At what strain along [0001] under uniaxial stress does the mean nearest-neighbour distance of Si7SnC8 (P3m1) reach 1.8890 Å, to within 0.0020 Å? We answer this with calculations using MACE-MPA-0+D3(BJ) in MACE 0.3.16. Calculations can only be run at the following settings: -3, -2, -1 and 0 %.

We start at 0 %, which gives 1.9002 Å. At this stage the value is too high. We know that stretching a crystal usually moves its atoms apart, so we move to −1 % and obtain 1.8896 Å. The target of 1.8890 Å is met within the tolerance, and the search ends here.